This memo tracks a search through 15 crystals that contain lithium for a band gap of 1.3 eV, within 0.2 eV. Each candidate is run separately with LDA in SIESTA.

Earlier calculations give the following formation energy for each candidate.

| candidate | structure | formation energy (eV/atom) |
|---|---|---|
| BaLi4MgSi2 | Pmm2 | -0.246 |
| LiAgSnN2 | P-4m2 | 0.015 |
| LiAg2F4 | spinel | -1.711 |
| LiMgN | half-Heusler | -1.033 |
| Na3Li3Br2Cl4 | C2/m | -2.000 |
| RbLiO | P6_3/mmc | -1.642 |
| SrLi2Nb2O7 | I4/mmm | -3.121 |
| LiTlI2 | P4/mmm | -1.147 |
| LiCoIrSi | F-43m | -0.637 |
| Li2GaBiO4 | P-3m1 | -1.748 |
| Li6IBrCl4 | Cmmm | -1.984 |
| LiSbTe2 | C2 | -0.432 |
| Li2As3 | C2/m | -0.259 |
| LiTaO2 | P6_3/mmc | -2.849 |
| Li2PbAsP | P4mm | -0.115 |

Earlier results for crystals that contain lithium show that a higher formation energy mostly goes with a smaller band gap. We use that to guide the choice. We start with LiCoIrSi. Its band gap is 0.0 eV. Too low. Next is LiTlI2, whose formation energy is lower at -1.147 eV/atom, and it gives 1.3 eV. This crystal fits the requirement, which wraps up the search after two runs.